Locating the biaxial strain in the (001) plane at which Si2GeSnO8 (Imm2) reached the desired band gap

The question was at which biaxial strain in the (001) plane the band gap of Si2GeSnO8 (Imm2) would reach 2.663 eV, within 0.020 eV. Calculations with PBEsol in GPAW were used to answer it. Calculations could be performed at -2, -1, 0, +1 and +2 %, and at these settings alone.

The value obtained in the first run, at 0 %, was 2.578 eV. The value was too low. Since one run alone did not indicate the direction, a second one followed at −2 %, giving 2.772 eV. A straight line through the two most recent runs met the target at roughly −0.9 %. Since −1 % was the nearest available setting, it was taken next. It gave 2.671 eV. Since the value was within the tolerance, the search concluded, having required three runs in all.